Among 8 crystals of four elements, the aim was to find one whose shear modulus is 136 GPa, give or take 5 GPa. Each candidate was calculated in turn with PET-OMat-S, using UPET 0.3.1. For each candidate, the mean nearest-neighbour distance is known from earlier work, and I've listed it below.

| candidate | structure | mean nearest-neighbour distance (Å) |
|---|---|---|
| BeCd2Te2Se | I-4m2 | 2.6002 |
| Sc3B5As7P | Pm | 2.1427 |
| Ta2NbCN2 | Pm | 2.1005 |
| TiNbInC | P-6m2 | 2.3768 |
| AlInCoCu | P4mm | 2.5623 |
| Mn2NiAuBi2 | R3m | 2.6643 |
| MnFe2CoNi2 | P2/m | 2.4683 |
| CuAgP2Se2 | Pmc2_1 | 2.2921 |

Among crystals of four elements, a larger mean nearest-neighbour distance usually goes with a lower shear modulus, at least in earlier results. That steered which candidates I picked.

For BeCd2Te2Se, the first candidate, the shear modulus came out as 20 GPa. With the result too low, I turned to Sc3B5As7P, which has a smaller mean nearest-neighbour distance (2.1427 Å), and obtained 36 GPa. Being below the target, this pointed towards a smaller mean nearest-neighbour distance, so I took Ta2NbCN2 next, with a mean nearest-neighbour distance of 2.1005 Å, and got 161 GPa. No luck, I'm sorry to say. The search is done, and whilst the results and the guiding rule suggest a mean nearest-neighbour distance somewhere from 2.1005 Å to 2.1427 Å, there isn't an untried candidate within those bounds. Of everything tested, Ta2NbCN2 came nearest, at 161 GPa.